## Finding a band gap match among crystals that contain silver

This search looks for a crystal among 8 crystals that contain silver whose band gap comes to 0.58 eV, to within 0.06 eV. Each is calculated in turn with r2SCAN+D3(BJ)+SOC in the unnamed plane-wave code.

For each candidate, formation energy is already known from earlier calculations:

\begin{tabular}{lrr}
\hline
candidate & structure & formation energy (eV/atom) \\
\hline
AgBr & CsCl type & -0.40 \\
Cs2InAgBr6 & Fm-3m & -1.54 \\
Cs2InAgI6 & Fm-3m & -1.25 \\
AgBr & zinc blende & -0.50 \\
Cs2InAgCl6 & Fm-3m & -1.74 \\
Cs2InAgF6 & Fm-3m & -2.66 \\
AgBr & rock salt & -0.57 \\
Al7Ag & Cmmm & 0.03 \\
\hline
\end{tabular}

Guide for the selection: in earlier results for crystals that contain silver, formation energies and band gaps mostly move in opposite directions.

Run 1, AgBr (rock salt): 1.21 eV. The result is above target, so Al7Ag, with a higher formation energy of 0.03 eV/atom, is next. It gives 0.00 eV. A straight line through the last two results puts the target at a formation energy of about -0.26 eV/atom. Closest remaining: AgBr (CsCl type) (-0.40 eV/atom), giving 0.56 eV. The result is close enough to 0.58 eV, so this crystal is the one. Search finished.